### Adjusting strain along [001] under uniaxial stress to reach a target Fermi velocity in TiVCN (P4/mmm)

Target for this search: a Fermi velocity of 4.83 ×10⁵ m/s for TiVCN (P4/mmm), within 0.01 ×10⁵ m/s, set by choosing the strain along [001] under uniaxial stress. The runs are done with PBEsol in VASP 6.6.1. Runs are possible only at the following settings: -2, -1, 0, +1 and +2 %.

A first run at 0 % comes out at 4.94 ×10⁵ m/s. As the value is above the target and the direction is not yet known, a run at -2 % follows. The result is 5.04 ×10⁵ m/s. Using a straight line through the two latest results gives about +2.2 %, and the run at +2 %, the nearest setting, gives 4.82 ×10⁵ m/s. The search is complete after three runs, since the value meets the tolerance.